The task is to find, among 15 crystals that contain gallium, one with a band gap of 0.85 eV ± 0.10 eV. Candidates are calculated one after another with PBEsol in the unnamed plane-wave code.

Earlier calculations give the volume per atom for every candidate, as the following table shows.

```
candidate   structure  volume per atom (Å³)
GaIn5P6          P3m1                 24.50
GaAlAs2          P3m1                 22.75
La2ScGaO6        C2/m                 12.35
ScAlGa2O6        C2/m                 10.12
Ga2In2AsP3        R3m                 23.36
LiGaO2            R3m                 10.82
Ga6SbAsP4        C222                 21.78
GaIn6Sb7           R3                 33.69
Mg2AlGa3O8         Cm                 10.09
GaIn5N6          P3m1                 14.80
GaP         NiAs type                 16.64
Li3AlGa2O6         Cm                 10.56
Mn3Ga        P6_3/mmc                 11.34
Ga7In          I4/mmm                 18.81
Ga2In5N7          R3m                 14.31
```

Among crystals that contain gallium, a larger volume per atom has mostly gone together with a smaller band gap in earlier results. The search uses this as a guide. The first run is for ScAlGa2O6 and gives 1.81 eV. The value is too high, so the search turns to a larger volume per atom: GaP, at 16.64 Å³, gives 0.00 eV. A linear estimate from the last two results places the target near a volume per atom of 13.58 Å³. The closest remaining candidate is Ga2In5N7, with 14.31 Å³, which yields 0.00 eV. The value is too low. We move to a smaller volume per atom and take Li3AlGa2O6 (10.56 Å³), which gives 1.17 eV. From the last two points, a straight line suggests a volume per atom of about 11.59 Å³. Among those left, Mn3Ga is closest at 11.34 Å³. Its result is 0.00 eV. Since the value is too low, the next crystal should have a smaller volume per atom. The choice is LiGaO2, at 10.82 Å³, and it yields 0.87 eV. That is within the tolerance, so this is the crystal the search was meant to find.